The question addressed here was at which biaxial strain in the (0001) plane the elastic constant C12 of GaBSbAs (R3m) would equal 34.14 GPa to within 0.90 GPa. It was answered with PBEsol calculations in Quantum ESPRESSO 7.5. The grid of settings comprised 0, +0.8, +1.6 and +2.4 % only.

The initial setting was 0 %, giving 42.16 GPa. A value that was too high came from the first run, which used an extreme setting. The remaining settings all lay on one side, so +1.6 % was taken next, with a result of 32.55 GPa. The target lay between the results at 0 % and +1.6 %, so the next run was made at +0.8 %, between them. It gave 37.08 GPa. No setting met the tolerance. The target of 34.14 GPa lay between the results for +0.8 % and +1.6 %, which are neighbouring settings, but neither result was close enough. The closer one was +1.6 %, with 32.55 GPa. Linear interpolation between the two results placed the target at about +1.32 %.